This study addressed the strain along [11-20] under uniaxial stress required for a mean nearest-neighbour distance of 2.144 Å in Si6C (R3m), within 0.001 Å. The mean nearest-neighbour distance was calculated with Tersoff using LAMMPS. Only the settings -2.25, -1.5, -0.75 and 0 % were available for the calculations.

The starting point was 0 %, with a result of 2.148 Å.

The next step followed from the fact that stretching a crystal usually moves its atoms apart. Given that the value so far was too high, -1.5 % was evaluated and produced 2.140 Å.

A linear estimate from the last two runs placed the target near -0.75 %. The run at -0.75 %, the closest available setting, yielded 2.144 Å.

The target of 2.144 Å was thus met within the tolerance, and no further runs were made.

The runs described above were made in the order shown below.

| strain (%) | mean nearest-neighbour distance (Å) |
|---|---|
| 0 | 2.148 |
| -1.5 | 2.140 |
| -0.75 | 2.144 |